Targeting a specified mean nearest-neighbour distance in InAs (zinc blende) through control of pressure

The aim is to find the pressure at which the mean nearest-neighbour distance of InAs (zinc blende) reaches 2.6042 Å, within 0.0020 Å. This is determined by a series of r2SCAN+rVV10 calculations in VASP. Calculations are available only at the following settings: 0, 1, 2, 3 and 4 GPa.

A first calculation is made at 0 GPa and returns 2.6355 Å. So far the value is too high. It is known that pressure usually brings the atoms closer together. The search therefore moves to 2 GPa, and the result is 2.6085 Å. The previous step went the right way without going far enough. A run at 3 GPa, beyond it, yields 2.5963 Å. The search ends without a setting that satisfies the tolerance. Between the neighbouring settings 2 GPa and 3 GPa the result passes the target of 2.6042 Å, but neither is close enough. The best available is 2 GPa, at 2.6085 Å. Linear interpolation places the target at about 2.4 GPa.

The complete set of runs, arranged in the order in which they were made, is given in the table below.

| pressure (GPa) | mean nearest-neighbour distance (Å) |
|---|---|
| 0 | 2.6355 |
| 2 | 2.6085 |
| 3 | 2.5963 |